# Volume per atom across crystals that contain indium

Question: which of 10 crystals that contain indium has a volume per atom of 11.6 Å³, within 0.6 Å³? We calculate the volume per atom one candidate at a time, using PBE in VASP 6.6.1. The table below gives the known mean atomic mass of each candidate.

| candidate | mean atomic mass (u) |
|---|---|
| GaInSb2 (Pmn2_1) | 107.02 |
| Al2GaInP4 (R3m) | 45.30 |
| In3B5N8 (C2) | 31.91 |
| Y4Sc2AlInN8 (Pm) | 43.71 |
| InHgO (Cmme) | 110.47 |
| LiInF4 (R-3m) | 32.96 |
| Ga4In2As3P3 (P3m1) | 68.85 |
| ScAlGaInN4 (Pm) | 39.06 |
| YAlIn2N4 (I-42m) | 50.19 |
| AlIn4SbP4 (Cm) | 73.19 |

In earlier results for crystals that contain indium, candidates whose mean atomic mass is higher mostly have a volume per atom that is larger. We rely on this when choosing.

1. The search begins with Y4Sc2AlInN8, which gives 12.9 Å³.
2. This is too high. So we pick a crystal with a lower mean atomic mass: ScAlGaInN4, at 39.06 u. It gives 13.1 Å³.
3. ScAlGaInN4 went the wrong way. The mean atomic mass alone does not decide the outcome. Since the value is too high, we look for a lower mean atomic mass. LiInF4 has 32.96 u. It gives 12.2 Å³.

This crystal matches the target within the tolerance. The search is done.